## Screening crystals that contain scandium for a target minimum direct gap

Among 11 crystals that contain scandium, a crystal with a minimum direct gap of 2.2 eV, within 0.1 eV, was sought. Candidates were calculated one after another with rev-vdW-DF2 in VASP.

The table below gives the mean atomic mass of every candidate, which was known beforehand.

```
candidate    structure  mean atomic mass (u)
ScInN2            R-3m                    47
ScB5N6           P-62m                    15
Sc4GeTe7         P-3m1                    95
ScGeSb3Te7        P3m1                   115
Sc2BiIO4        P4/mmm                    61
LaScO3            Pnma                    46
Sc3GeSbSe7        P3m1                    74
Sc6Te7Se2         C2/m                    88
ScAl3B2N6         P3m1                    19
ScSnSbTe4          R3m                   114
Sc3BiTe4Se2        R3m                   101
```

In selecting candidates, I relied on the trend found earlier for crystals that contain scandium: those with a higher mean atomic mass mostly showed a smaller minimum direct gap. The search began with ScB5N6, which gave 2.4 eV. This was too high, so a crystal with a higher mean atomic mass was tried next: ScAl3B2N6, with a mean atomic mass of 19 u. It gave 2.7 eV. For ScAl3B2N6 the result went the wrong way, which showed that the mean atomic mass alone did not determine the outcome. The search was nevertheless continued. Since the result was too high, the next candidate was chosen with a higher mean atomic mass. This was ScInN2 (47 u), which gave 2.4 eV. A straight line through the last two results placed the target at a mean atomic mass of about 66 u. Of the remaining candidates, Sc2BiIO4 came nearest, with 61 u, and gave 2.3 eV. This crystal therefore matched the target of 2.2 eV, and the search was complete after four runs.